**Locating the pressure at which MgCdS2 (R-3m) attains a target mean nearest-neighbour distance**

For MgCdS2 (R-3m), we seek the pressure that yields a mean nearest-neighbour distance of 2.594 Å to within 0.007 Å, by means of r2SCAN calculations in GPAW. The search is restricted to the discrete settings 0, 4, 8 and 12 GPa.

An initial run at 12 GPa yields 2.544 Å. The present value is too low. Because pressure usually brings the atoms closer together, the appropriate next setting is 8 GPa, and this yields 2.573 Å.

The last two runs, joined by a straight line, indicate a setting of about 5.1 GPa. The nearest available choice is 4 GPa, returning 2.607 Å. Although the results for the adjacent settings 4 GPa and 8 GPa enclose the target of 2.594 Å, neither is sufficiently close. The search therefore ends without a match, the best result being 2.607 Å for 4 GPa. Interpolating linearly gives an estimate of roughly 5.5 GPa.

The runs are tabulated below in the order in which they were made.

```
pressure (GPa)	mean nearest-neighbour distance (Å)
12	2.544
8	2.573
4	2.607
```